Target: a mean nearest-neighbour distance of 2.0081 Å, within 0.0200 Å, among 9 crystals that contain titanium. Candidates are calculated sequentially with PET-OMat-S in UPET 0.3.1. The candidates, with their known values of mean atomic mass, are as follows.

| candidate | structure | mean atomic mass (u) |
|---|---|---|
| Ti2Al3NiRu4 | P4mm | 64 |
| TiTa | P-3m1 | 114 |
| Hf2TiVO8 | P-1 | 49 |
| Ti3CN2 | Cmcm | 31 |
| CaTiO3 | Amm2 | 27 |
| Ti5Al3N8 | C2/m | 27 |
| TiNb3O8 | P2/m | 38 |
| Zr2HfTiO8 | Cmm2 | 45 |
| ZrTiCoSi2 | I-4m2 | 51 |

The search draws on a trend seen in earlier results for crystals that contain titanium, where a higher mean atomic mass mostly comes with a larger mean nearest-neighbour distance.

The search starts with TiTa. Its mean nearest-neighbour distance comes out at 2.8911 Å.

Too high. The next choice is Zr2HfTiO8, whose mean atomic mass of 45 u is lower, and it yields 2.0366 Å.

Linear estimate for the mean atomic mass at the target: about 43 u. Nearest remaining candidate: TiNb3O8, at 38 u, giving 2.0215 Å.

This crystal meets the target of 2.0081 Å, which concludes the search after three runs.